I have 13 crystals that contain scandium to choose from, and I want one with a mean nearest-neighbour distance of 2.251 Å within 0.030 Å. I compute the mean nearest-neighbour distance for one candidate at a time, with PET-MAD-S 1.6 in UPET.

Here is the mean atomic mass of every candidate, known in advance.

```
candidate            mean atomic mass (u)
ScAuHg2 (Heusler)                   160.8
ScGaN2 (C2)                          35.7
Y2Sc2Al3N7 (R-3m)                    31.9
ScInN2 (R-3m)                        46.9
ScGaP2 (P-4m2)                       44.2
ScAlAsP (Pmn2_1)                     44.5
ScZnPd (Cmcm)                        72.3
Sc2AgSiN4 (P-6m2)                    35.2
Lu2ScAl9 (P-3m1)                     53.1
YSc3GaN5 (R3m)                       36.4
NaSc2AgSe4 (P4/mmm)                  67.1
Sc2AlInN4 (Cmmm)                     36.0
Sc2PCl3 (P4/mmm)                     37.9
```

Among crystals that contain scandium, earlier results show that a higher mean atomic mass mostly goes with a larger mean nearest-neighbour distance. I let this guide which candidate to try.

The first candidate is Y2Sc2Al3N7, with a mean nearest-neighbour distance of 2.189 Å. The value is too low. So the next pick is Sc2PCl3, whose mean atomic mass is higher, at 37.9 u. It gives 2.537 Å. Since the result is too high, I moved to Sc2AgSiN4, whose mean atomic mass is lower at 35.2 u. The result is 1.971 Å. Since the result is too low, I moved to YSc3GaN5, whose mean atomic mass is higher at 36.4 u. The result is 2.240 Å. This is the crystal I was looking for, so the search ends after four runs.